I looked for the pressure at which the density of Ga4Cl7 (R-3m) hits 3.63 g/cm³ (tolerance 0.04 g/cm³), using r2SCAN in VASP 6.6.1. Runs are only available at 0, 2, 4 and 6 GPa.

At 2 GPa the result is 3.26 g/cm³. So far the result is too low. Because pressure raises the density, the setting moves to 4 GPa, which gives 3.48 g/cm³.

The last two runs, joined by a straight line, put the target near 5.4 GPa. The closest available, 6 GPa, gives 3.64 g/cm³. Close enough to 3.63 g/cm³, so that ends the search after three runs.